Which of the crystals of three elements has the maximum zone-centre phonon frequency without LO shift we need

The question for this entry: which of 15 crystals of three elements has a maximum zone-centre phonon frequency without LO shift of 752.3 cm⁻¹, within 20.0 cm⁻¹? We calculate the maximum zone-centre phonon frequency without LO shift with PBEsol in VASP, one candidate at a time.

Before starting, it helps to have the mean nearest-neighbour distance of each candidate at hand. These values come from earlier calculations:

```
candidate  structure  mean nearest-neighbour distance (Å)
TiTaRu2      Heusler                                2.680
NbWSi4          C2/m                                2.631
Al5GaSb6        Pmm2                                2.664
MgTiN2         I-42d                                1.963
Mg3CdF8         Cmmm                                2.011
CsAuTe          Pmma                                2.980
MgNi3Si        Pm-3m                                2.263
TiNiSi2         Pmmn                                2.370
ZrSiO4         F-43m                                1.682
Zn3HgS4         P3m1                                2.344
NbCo2Ir       P4/mmm                                2.609
Ca2HN          P-3m1                                2.445
In2CdS4       spinel                                2.552
Cs2BrF       Heusler                                3.473
LiAlAg2      Heusler                                2.701
```

For crystals of three elements, earlier results show a maximum zone-centre phonon frequency without LO shift that is mostly lower where the mean nearest-neighbour distance is larger. We let this guide which candidate to try. We begin with NbWSi4 and obtain 397.6 cm⁻¹. The result is below the target. We move to a smaller mean nearest-neighbour distance and pick MgTiN2 (1.963 Å), which gives 770.3 cm⁻¹. That meets the target of 752.3 cm⁻¹ within the tolerance, and the search stops here.